Finding a target density of states near the Fermi level among crystals that contain vanadium

The goal is to find, among 13 crystals that contain vanadium, one with a density of states near the Fermi level of 0.62 states/eV per atom ± 0.02 states/eV per atom. Each candidate is calculated with PBEsol in GPAW 26.7.0. The mean nearest-neighbour distance of each candidate is known from earlier calculations:

```json
[
  {"candidate": "NbVCS", "structure": "R3m", "mean nearest-neighbour distance (Å)": 2.208},
  {"candidate": "V3Ir", "structure": "Pm-3n", "mean nearest-neighbour distance (Å)": 2.439},
  {"candidate": "Nb2VWC4", "structure": "Pmm2", "mean nearest-neighbour distance (Å)": 2.187},
  {"candidate": "TiVCd3Cu3", "structure": "P4mm", "mean nearest-neighbour distance (Å)": 2.596},
  {"candidate": "VPd2", "structure": "Immm", "mean nearest-neighbour distance (Å)": 2.667},
  {"candidate": "VO2", "structure": "I4_1/amd", "mean nearest-neighbour distance (Å)": 1.910},
  {"candidate": "HfV", "structure": "WC type", "mean nearest-neighbour distance (Å)": 2.846},
  {"candidate": "HfTaVC2", "structure": "R3m", "mean nearest-neighbour distance (Å)": 2.149},
  {"candidate": "TaNbVC3", "structure": "P3m1", "mean nearest-neighbour distance (Å)": 2.158},
  {"candidate": "V2B", "structure": "CdI2 type", "mean nearest-neighbour distance (Å)": 2.091},
  {"candidate": "SrVNiAs2", "structure": "I-4m2", "mean nearest-neighbour distance (Å)": 2.570},
  {"candidate": "V3Cr5", "structure": "P4/mmm", "mean nearest-neighbour distance (Å)": 2.461},
  {"candidate": "VPdPtSi", "structure": "Pmc2_1", "mean nearest-neighbour distance (Å)": 2.525}
]
```

For crystals that contain vanadium, earlier results link a larger mean nearest-neighbour distance to a higher density of states near the Fermi level in most cases. This trend guides which candidate is tried next.

The search begins with TiVCd3Cu3, whose density of states near the Fermi level is 0.74 states/eV per atom. Since the value is too high, we choose V3Cr5, whose mean nearest-neighbour distance is smaller at 2.461 Å. The result is 0.61 states/eV per atom. With this result, the sought crystal is found and the search is complete.